This entry searches 12 crystals of space group P3m1 for a mean nearest-neighbour distance of 2.422 Å within 0.020 Å. Each candidate is calculated in turn with r2SCAN in the unnamed code.

Each candidate with its known mean atomic mass:

```
candidate,mean atomic mass (u)
Ga2In4As3P3,76.37
Zn2Cd2TeSe2S,84.15
TaWN,126.27
Cd3HgS4,83.26
Al3Ga2InP6,43.42
Ta2V3MoC6,56.90
MgCdTe2,97.98
Al5InPN5,29.23
NiCuSe2,70.05
Zn4Hg2Te3Se3,106.87
MgZn3Te2Se2,79.20
Al3Sb2P,59.24
```

Within crystals of space group P3m1, earlier data link a higher mean atomic mass with a larger mean nearest-neighbour distance in most cases. This guides the choice, and the rule is not applied beyond crystals of space group P3m1.

First candidate: MgZn3Te2Se2, giving 2.544 Å. This is too high, so a crystal with a lower mean atomic mass is next: NiCuSe2, with 70.05 u. It gives 2.338 Å. Drawing a straight line through the last two results gives a mean atomic mass near 73.78 u. Ga2In4As3P3, with 76.37 u, is the closest left and gives 2.488 Å. Search result: none. The expected mean atomic mass lies between 70.05 u and 76.37 u, according to the search rule and the values computed so far. None of the untried candidates has a mean atomic mass in this range. The closest value, 2.488 Å, belongs to Ga2In4As3P3.